Target: a pressure of 3 GPa for BeS (rock salt), within 1 GPa. Setting varied: volume per atom. Method: r2SCAN in the unnamed plane-wave code. The data set covers 12.07, 12.398, 12.817 and 13.19 Å³ and no other settings.

Run 1 is at 12.817 Å³. The result is -3 GPa.

The current value is too low. The next setting is 12.398 Å³, because a smaller volume means a higher pressure. The result is 0 GPa.

A straight line through the last two runs reaches the target at about 11.98 Å³. The nearest available setting is 12.07 Å³. It gives 4 GPa.

That is within the tolerance. In total the search took three runs.